Finding the biaxial strain in the (001) plane at which MoSi2 (I4/mmm) reaches a target volume per atom

Goal: find the biaxial strain in the (001) plane that gives MoSi2 (I4/mmm) a volume per atom of 13.83 Å³, to within 0.05 Å³. Method: PBEsol in the unnamed plane-wave code. Runs are possible only at -2.4, -1.2, 0, +1.2 and +2.4 %.

First run: 0 %. Result: 13.27 Å³. We try +1.2 % next, because the value is too low and stretching a crystal usually gives it more volume. The run gives 13.53 Å³. The last two runs define a straight line. It meets the target at roughly +2.6 %. At +2.4 %, the nearest setting, we get 13.80 Å³. This meets the target of 13.83 Å³. The search took three runs.

Table of runs, in the order made:

| strain (%) | volume per atom (Å³) |
|---|---|
| 0 | 13.27 |
| 1.2 | 13.53 |
| 2.4 | 13.80 |